Here we search for the biaxial strain in the (0001) plane at which the mean nearest-neighbour distance of P (R-3m) equals 2.302 Å to within 0.002 Å, using rev-vdW-DF2 in Quantum ESPRESSO. We can only run the calculation at -3, -2, -1 and 0 %.

At 0 %, the first run gives 2.323 Å. So far the result is too high. We know that stretching a crystal usually moves its atoms apart, and that points the search toward -2 %. The run with -2 % gave 2.302 Å. That falls within the tolerance, which finishes the search after two runs.